Search of single layers for a wanted electron affinity

Which of these 10 single layers has an electron affinity of 4.501 eV, give or take 0.050 eV? One candidate at a time, MS2 calculations in GPAW 26.7.0 answer that. Before these runs, all structures were relaxed with PBE. The table below lists the band gap of each candidate, as known from earlier calculations.

```
candidate	band gap (eV)
GeSnSe4	0.47
Y2Se3	2.40
Bi2Se3	1.01
GeS	1.88
GeSnSe2S2	0.52
PtSe2	1.51
ZrBrN	2.13
SnBrN	1.54
Sb2Se3	0.66
As2Se3	0.82
```

To pick the next candidate, it helps that earlier results for single layers show the electron affinity mostly falling as the band gap rises: a larger band gap tends to mean a smaller electron affinity. First up is GeSnSe4, which gives 5.564 eV. Too high. Moving to a larger band gap, the next candidate is SnBrN at 1.54 eV, giving 4.916 eV. A straight line through the last two results puts the target at a band gap of about 2.23 eV. Of those left, ZrBrN comes nearest (2.13 eV), and it gives 4.532 eV. This crystal matches 4.501 eV within tolerance, which ends the search.